# Finding the biaxial strain in the (010) plane that gives ZrSnO4 (Cmmm) a set minimum direct gap

Goal: a minimum direct gap of 2.31 eV ± 0.02 eV for ZrSnO4 (Cmmm), by varying the biaxial strain in the (010) plane. Calculations: PBEsol, Quantum ESPRESSO. The calculations can be run at -3, -2, -1 and 0 % and at no other setting.

First, at 0 %, the result is 2.15 eV.

Since the first run, at an end setting, already gave a value that is too low, only one side is left. Next: -1 %, giving 2.30 eV.

This is within the tolerance of the target, so the search ends.